# Solving for biaxial strain in the (0001) plane: the minimum direct gap of GaAlN2 (P3m1)

For GaAlN2 (P3m1), we search for the biaxial strain in the (0001) plane at which the minimum direct gap equals 3.71 eV within 0.02 eV. All runs use HSE06@PBE in GPAW 26.7.0. We take the crystal structures from an earlier relaxation with PBE. Runs are possible at -2, -1, 0, +1 and +2 %, and at no other setting.

We start at 0 % and obtain 3.85 eV.

Since the value is too high and the direction unknown, we add a run at −2 %. It returns 3.94 eV.

Through the last two results, a straight line hits the target near +3.1 %. At +2 %, the nearest setting we can use, we get 3.67 eV.

A linear estimate puts the target at about +1.4 %. The closest available setting is +1 %, which yields 3.77 eV.

Between the neighbouring settings +1 % and +2 % the result passes the target 3.71 eV, but neither run lands within the tolerance. Of the two, +2 % gives the closer value, 3.67 eV. Interpolating linearly, we place the target at roughly +1.6 %.